**The Debye temperature of Ge (diamond) as a function of share of Ge replaced by C: locating a target value**

At what share of Ge replaced by C does the Debye temperature of Ge (diamond) reach 841.33 K, to within 100.00 K? We answer this with SevenNet-0 calculations in SevenNet 0.13.0. Since calculations could be done at 0, 50, 87.5 and 100 % only, the question must be answered among these values.

Starting at 50 %, we find 587.22 K.

The result lies below the target, and the direction is not yet known, so we add a run at 87.5 %. It gives 1142.34 K.

Here the search finds no suitable setting. 841.33 K falls between the results of 50 % and 87.5 %, two neighbouring settings, and both lie outside the tolerance. The closest result is that of 50 %, namely 587.22 K, and a linear interpolation suggests 67 %.